### Elastic constant C33 screening of crystals that contain bismuth

Among 13 crystals that contain bismuth, we look for one whose elastic constant C33 equals 242.6 GPa within 8.0 GPa. UPET 0.3.1 calculates the elastic constant C33 at the PET-OMat-S level for one candidate at a time.

Earlier calculations supply the mean nearest-neighbour distance for every candidate. The table collects these values.

| candidate | structure | mean nearest-neighbour distance (Å) |
|---|---|---|
| InAu2BiSb2 | R3m | 2.898 |
| SrMg2Bi2 | P-3m1 | 3.075 |
| MoBiN3 | P4mm | 1.976 |
| SrZrPd2Bi2 | R3m | 2.810 |
| InFeBi2O6 | R3 | 2.124 |
| SrZrBi2 | R-3m | 3.123 |
| ScAl2BiO6 | P-3m1 | 1.954 |
| GaBiAsP | P3m1 | 2.556 |
| ScAl2BiO6 | R3 | 1.971 |
| In2Ag2Bi | P3m1 | 2.948 |
| KMgBi | P4/nmm | 3.258 |
| TiFeBi2O6 | R-3 | 2.091 |
| RbBiTe2 | R-3m | 3.320 |

Among crystals that contain bismuth, those with a larger mean nearest-neighbour distance mostly have a lower elastic constant C33, according to earlier results. We use this to choose the next candidate.

Starting with TiFeBi2O6, we obtain 157.1 GPa. That is too low, so the next candidate has a smaller mean nearest-neighbour distance: ScAl2BiO6 (P-3m1), at 1.954 Å. It gives 273.4 GPa. Fitting a straight line to the last two points gives a mean nearest-neighbour distance of roughly 1.990 Å. Of the remaining crystals, MoBiN3 comes closest at 1.976 Å. It yields 60.0 GPa. The value undershoots, so we select ScAl2BiO6 (R3), whose mean nearest-neighbour distance of 1.971 Å is smaller. This gives 241.7 GPa. The result lies within the tolerance, so this is the crystal we look for, found after four runs.